## Target lattice parameter c of ZnBeGe2N4 (I-4): scan over pressure

This search looked for the pressure at which ZnBeGe2N4 (I-4) had a lattice parameter c of 8.595 Å, within 0.003 Å. All runs used r2SCAN in the unnamed code. Only the settings 0, 1.5, 3 and 4.5 GPa were accessible to the calculations.

A first run was made at 3 GPa. It gave 8.610 Å.

The result was too high, and it is known that pressure usually shortens the lattice parameters. The search therefore moved to 4.5 GPa, which gave 8.593 Å. This was within the tolerance, and the search ended there.